A search was made for the pressure that brought the lattice parameter c of ZrSi3O8 (R3m) to 28.058 Å, within 0.004 Å, using calculations with WC in SIESTA 5.4.2. Runs were possible only at the following settings: 0, 0.5, 1, 1.5 and 2 GPa.

The first run, at 1.5 GPa, gave 27.989 Å. The current value was too low, and because pressure usually shortens the lattice parameters, the search turned to the side this implied. At 0.5 GPa the result was 28.034 Å. The last two results, joined by a straight line, pointed to roughly −0.03 GPa. Since 0 GPa was the nearest available setting, the run was made there, giving 28.057 Å. This value satisfied the tolerance set for the target, and the search finished after three runs in total.